I looked for a crystal among 13 crystals that contain ruthenium with a density of states near the Fermi level of 0.48 states/eV per atom, give or take 0.03 states/eV per atom. Each candidate was calculated in turn with PBEsol in Quantum ESPRESSO 7.5. Earlier calculations already give the mean nearest-neighbour distance for all candidates. Here they are:

| candidate | structure | mean nearest-neighbour distance (Å) |
|---|---|---|
| CuPtIrRu | P4mm | 2.63 |
| TiTa2Ru3 | P4/mmm | 2.68 |
| ZrRuAs | P-62m | 2.59 |
| AlCoPtRu2 | I4mm | 2.57 |
| Ta4Ru2N3 | C2/m | 2.10 |
| AlCo2Ru | Heusler | 2.50 |
| NbAlRu6 | P4/mmm | 2.68 |
| La2InRuO6 | I4/m | 2.11 |
| RuRe | R-3m | 2.70 |
| Sr2NbRuO6 | I4/m | 2.11 |
| YVRu2 | P4/mmm | 2.67 |
| NiRuGe | P6_3/mmc | 2.45 |
| CaRuPbO4 | I4mm | 2.07 |

The choice follows a trend seen earlier among crystals that contain ruthenium, where a larger mean nearest-neighbour distance mostly goes with a higher density of states near the Fermi level. I started with AlCo2Ru, which gives 0.75 states/eV per atom. That is too high, so next is a crystal with a smaller mean nearest-neighbour distance: La2InRuO6, with 2.11 Å. It gives 0.54 states/eV per atom. Since the result is above the target, I picked CaRuPbO4, with a smaller mean nearest-neighbour distance of 2.07 Å. Its result is 0.46 states/eV per atom. This is the crystal I was looking for, so the search ends here.